Sought is the pressure at which CaO (rock salt) has a volume per atom of 13.8 Å³, within 0.1 Å³. Calculations with AFQMC in the unnamed code are used. Calculations can be carried out only at 0, 4, 8 and 12 GPa.

Starting at 4 GPa, the result is 13.5 Å³. It is known that pressure lowers the volume per atom. With the current value too low, 0 GPa was therefore chosen next, and 13.9 Å³ was obtained.

The target of 13.8 Å³ is thus met within the tolerance, and the search is concluded after two runs. Interpolating between the runs, a value of exactly 13.8 Å³ is expected at about 1.00 GPa.